At which share of S replaced by Se does the mean nearest-neighbour distance of CdS (zinc blende) come to 2.5822 Å, within 0.0060 Å? Calculations with r2SCAN in VASP answer this. Runs are available only at the following settings: 0, 25, 50, 75 and 100 %.

Starting at 75 %, the calculation gives 2.6008 Å. The value is above the target, and a single run cannot tell the direction. A second run at 100 % gives 2.6601 Å.

The last step went the wrong way, so the next run is at 50 %, on the other side. It gives 2.5843 Å. This result is close enough to the target of 2.5822 Å, and the search stops after three runs.